The pressure at which Ba2CuAuAs2 (P-6m2) reaches a target volume per atom

We look for the pressure that brings the volume per atom of Ba2CuAuAs2 (P-6m2) to 24.58 Å³ within 0.10 Å³, using PBEsol in GPAW. The set of possible settings consists of 0, 2, 4, 6 and 8 GPa and nothing in between.

We start at 0 GPa and obtain 25.81 Å³.

The current result is too high. We use the fact that pressure lowers the volume per atom and choose 2 GPa as the next setting. This run gives 24.98 Å³.

Still short of the target, we step further to 4 GPa, which returns 24.28 Å³.

Between the neighbouring settings 2 GPa and 4 GPa the result passes the target 24.58 Å³, but neither run lands within the tolerance. Of the two, 4 GPa gives the closer value, 24.28 Å³. Interpolating linearly, we place the target at roughly 3.1 GPa.